At which biaxial strain in the (0001) plane does the density of Ge2Sb2Te5 (P-3m1) reach 6.35 g/cm³, to within 0.01 g/cm³? Calculations with rev-vdW-DF2 in VASP are used to find out. Only the settings -2.25, -1.5, -0.75 and 0 % are available for calculation.

At 0 %, the starting point, the result is 6.28 g/cm³.

The current value is too low. It is known that stretching a crystal usually lowers its density, so the appropriate next step is -1.5 %, for which the value is 6.38 g/cm³.

The last two points, joined by a straight line, reach the target at about -1.05 %. The closest available setting, -0.75 %, gives 6.33 g/cm³.

No available setting meets the tolerance. The neighbouring settings -1.5 % and -0.75 % give results on either side of 6.35 g/cm³, and the closest is -0.75 %, at 6.33 g/cm³. Interpolating linearly between them, the target would be reached at roughly -1.05 %.